**Finding the strain along [11-20] under uniaxial stress that gives Ca3P2 (P-3m1) a chosen electronic permittivity**

Here we search for the strain along [11-20] under uniaxial stress that gives Ca3P2 (P-3m1) an electronic permittivity of 8.24, to within 0.03. The calculations are done with PBEsol, using VASP. We cannot choose any setting we like here. The only ones we can run are -2, -1, 0, +1 and +2 %.

The first run, at 0 %, gives 7.87. This is too low. From one run alone we cannot tell which way to move, so a second run is made at −2 %. It gives 7.60. A linear estimate from the last two runs puts the target at about +2.7 %. The nearest setting we can use is +2 %, which gives 8.23. This is within the tolerance, so we stop. In total the search needed three runs.